# Dependence of the lattice parameter a of Si (I4/mmm) on share of Si replaced by Ge

Calculations with GPAW at the r2SCAN level are used to find the share of Si replaced by Ge at which Si (I4/mmm) has a lattice parameter a of 6.86 Å ± 0.01 Å. The permitted settings are 0, 37.5, 62.5, 87.5 and 100 %. No other values can be requested.

The first run, at 87.5 %, gives 6.91 Å.
The value is above the target, and the direction of change is not yet known. A second run at 37.5 % gives 6.76 Å.
The last two runs, joined by a straight line, give an estimate of 71 %. At 62.5 %, the nearest setting available, the result is 6.84 Å.
The search ends without a match. The target 6.86 Å lies between the results for the adjacent settings 62.5 % and 87.5 %, and both are outside the tolerance. 62.5 % comes closest (6.84 Å). A straight line between the two results gives about 70 %.